Target: a band gap of 0.69 eV for HfS2 (CdI2 type), within 0.01 eV, set by biaxial strain in the (0001) plane. Runs use PBEsol in GPAW with local orbitals. Structures had been relaxed with PBE+D3(BJ) before these calculations. The accessible settings are limited to -0.8, 0, +0.8 and +1.6 %.

The first run, at 0 %, gives 0.73 eV.

The result exceeds the target, and one run cannot show the way, so a run at +1.6 % follows. It yields 0.82 eV.

The last two runs, joined by a straight line, reach the target at about -0.71 %. The run at -0.8 %, the nearest setting, yields 0.69 eV.

This meets the target within the tolerance, and no further runs are needed.